The goal is a mean nearest-neighbour distance of 2.216 Å for Ti2CS (P6_3/mmc), with a tolerance of 0.002 Å. We vary the pressure and calculate each case with PBEsol in the unnamed code. The choice is restricted. Runs are possible at 0, 2.5, 5 and 10 GPa, and not at values in between.

At 0 GPa, the starting point, the value comes out as 2.224 Å.

Here the result is too high. Since pressure usually brings the atoms closer together, we can tell where to look rather than guess. The next run uses 2.5 GPa, and it yields 2.215 Å.

This is within the tolerance of the target, so the search ends after two runs.

An interpolation between the runs puts the exact value of 2.216 Å at about 2.22 GPa.